We searched among 9 crystals that contain aluminium for one with an elastic constant C11 of 352.38 GPa, within 5.00 GPa, calculating the elastic constant C11 with SevenNet-0 in SevenNet for one candidate at a time. Earlier calculations provide the formation energy for each candidate, and these values are collected in the following table.

| candidate | formation energy (eV/atom) |
|---|---|
| Al2CoCu (P4/mmm) | −0.44 |
| MgAlInO4 (R3m) | −2.43 |
| Y2Al8Co (P4/mmm) | −0.47 |
| YAlO3 (cubic perovskite) | −3.23 |
| Al5SbP2N2 (R3m) | −0.49 |
| ScAl2 (cubic Laves) | −0.52 |
| Al4AgRhRu2 (R-3m) | −0.64 |
| AlCuPt (P3m1) | −0.43 |
| ZnAl3FeNi3 (P4mm) | −0.50 |

Among crystals that contain aluminium, earlier results indicate that a higher formation energy is mostly accompanied by a lower elastic constant C11. This relation was used to select the next candidate.

The search started with Al4AgRhRu2, whose elastic constant C11 comes out as 230.72 GPa. This is below the target, so we turned to a crystal with a lower formation energy, namely MgAlInO4 (−2.43 eV/atom), which gives 229.17 GPa. Against the rule of thumb, MgAlInO4 yields a value further from the target, so the formation energy alone cannot account for the trend. We continued with the candidates still left. As the value lies below the target, the search continued with YAlO3, which has a lower formation energy of −3.23 eV/atom and gives 349.70 GPa. Its value matches the target of 352.38 GPa within the tolerance, so this is the crystal that was sought.